This memo reports a search among 13 crystals that contain copper for one with an elastic constant C11 of 204.64 GPa, to within 9.00 GPa. Candidates are calculated one after another with PET-OMat-S using UPET 0.3.1. From earlier calculations, the formation energy of each candidate is:

```
candidate   structure  formation energy (eV/atom)
Mg2GaCuSe4      I-42m                     -0.8367
InCuPd2        I4/mmm                     -0.4123
In4CoCu7        P-3m1                      0.0858
GaCuS2          I-42d                     -0.5826
LiCuS        P4_2/mmc                     -0.7186
CuIr2          I4/mcm                      0.4001
AlCu3Ag           R3m                      0.0064
CoCuSi4          R-3m                     -0.1531
Ti2CoCu        P4/nmm                     -0.1616
TaCu          WC type                      0.2476
Cu5AuSn6        P-3m1                     -0.0564
TaCu6W         P4/mmm                      0.3179
ScCuSe2         I-42d                     -0.9701
```

As earlier results for crystals that contain copper show, a higher formation energy usually means a higher elastic constant C11. Candidates are chosen with this in mind.

1. The first candidate is CoCuSi4, and its elastic constant C11 comes out as 186.12 GPa.
2. The value is below target. A higher formation energy should help, so Cu5AuSn6 (formation energy -0.0564 eV/atom) was run next and gives 104.18 GPa.
3. The result for Cu5AuSn6 moved away from the target, against the rule of thumb, so formation energy is not all that counts. The search continues. With the result too low, the search moves to CuIr2, whose formation energy is 0.4001 eV/atom, a higher value. It yields 289.95 GPa.
4. From the last two results, a linear estimate calls for a formation energy of roughly 0.1905 eV/atom. Next is TaCu, with 0.2476 eV/atom, returning 206.52 GPa.

The crystal meets the requirement, so no further candidates are checked. Total: four runs.